Search among point defects in crystals that contain tellurium for a target change in volume per atom

The aim was to find which of 10 point defects in crystals that contain tellurium had a change in volume per atom of -1.02 %, within 0.09 %. The change in volume per atom was calculated for one candidate at a time with r2SCAN+D3(BJ)-ATM in the unnamed code.

Earlier calculations had already given the distance to the site's neighbours for every candidate, as shown in the following table.

| candidate | crystal structure | defect | mean distance to neighbours (Å) |
|---|---|---|---|
| Cd2Hg3Te3Se2 | Cm | Sb-doped, cell of 30 atoms | 2.73 |
| HgTe | zinc blende | Si-doped, cell of 54 atoms | 2.46 |
| Y4TeSe2 | R-3m | 12.5% P | 2.75 |
| ZrTe | WC type | I-doped, cell of 36 atoms | 2.94 |
| TiTe2 | CdI2 type | Bi-doped, cell of 27 atoms | 3.01 |
| Pt3Te4 | R-3m | I-doped, cell of 28 atoms | 2.79 |
| ZnTe | zinc blende | Be-doped, cell of 32 atoms | 2.48 |
| ZnCdTe2 | R3m | 14.3% Al | 2.64 |
| Hf3Te2S4 | P3m1 | Nb-doped, cell of 36 atoms | 2.53 |
| Zn6TeSe3S2 | P2 | P-doped, cell of 24 atoms | 2.34 |

Among point defects in crystals that contain tellurium, a larger distance to the site's neighbours mostly went with a larger change in volume per atom in earlier results, and the search made use of this. Sb-doped Cd2Hg3Te3Se2 was taken as the first candidate. Its change in volume per atom was 0.85 %. This was too high, so a crystal with a smaller distance to the site's neighbours came next: Be-doped ZnTe, with a distance to the site's neighbours of 2.48 Å. It gave -1.41 %. A straight line through the last two results put the target at a distance to the site's neighbours of about 2.52 Å. Of the crystals left, Nb-doped Hf3Te2S4 came nearest (2.53 Å), and it gave -1.14 %. The value fell short of the target, so the search moved to a larger distance to the site's neighbours, taking ZnCdTe2 with 14.3% Al (2.64 Å). It gave -0.29 %. No crystal was found. Over four runs, the computed values, together with the search rule, narrowed the expected distance to the site's neighbours to the range from 2.53 Å to 2.64 Å. No untried candidate lay in this range. The closest computed value was -1.14 %, for Nb-doped Hf3Te2S4.